Among 12 crystals of space group Imm2, which one has a band gap equal to 3.405 eV, to within 0.100 eV? We answer this by calculating the band gap of candidates in turn, using HSE06@PBE in GPAW. The crystal structures had been relaxed beforehand with r2SCAN.

We start from the following table, which gives the known mean atomic mass of each candidate.

| candidate | mean atomic mass (u) |
|---|---|
| Zn2BeTeS2 | 55 |
| Mg4ZnSe2S3 | 42 |
| Cd2PbTe2Se | 128 |
| HfWSi2O8 | 46 |
| AlIn2SbP2 | 73 |
| Zn2CdWO6 | 52 |
| Sn2SeS3 | 69 |
| Cd5SeS4 | 77 |
| SiGe | 50 |
| Cd2HgTe2S | 119 |
| AlGa2N3 | 35 |
| Na5LiC6 | 16 |

In earlier results for crystals of space group Imm2, those with a higher mean atomic mass have mostly had a smaller band gap, so we choose candidates with this in mind.

For the first candidate, AlIn2SbP2, we obtain a band gap of 1.282 eV. Since the value is too low, we choose Na5LiC6, with a lower mean atomic mass of 16 u, and obtain 4.668 eV. Drawing a straight line through the two most recent results, we expect the target near a mean atomic mass of 37 u. The closest remaining candidate is AlGa2N3, at 35 u, which yields 3.795 eV. A linear estimate from the last two results points to a mean atomic mass of roughly 43 u. Among those not yet tried, Mg4ZnSe2S3 lies nearest with 42 u, and we obtain 3.460 eV. This is the crystal we were looking for, so the search ends here.